Finding the biaxial strain in the (001) plane that gives Pt2Si (I4/mmm) a chosen Fermi velocity

The aim here is to find the biaxial strain in the (001) plane that gives Pt2Si (I4/mmm) a Fermi velocity of 11.02 ×10⁵ m/s within 0.05 ×10⁵ m/s. All calculations were done with PBEsol in VASP. Only -1, -0.5, 0, +0.5 and +1 % can be used as settings.

I started at -0.5 %, which gives 10.88 ×10⁵ m/s. The first result lies below the target. To find out which way to go, I made a second run at +0.5 % and obtained 9.96 ×10⁵ m/s.

The change went the wrong way. Turning to the other side, at -1 %, gives 11.00 ×10⁵ m/s. This is within the tolerance of the target, so I stopped the search here.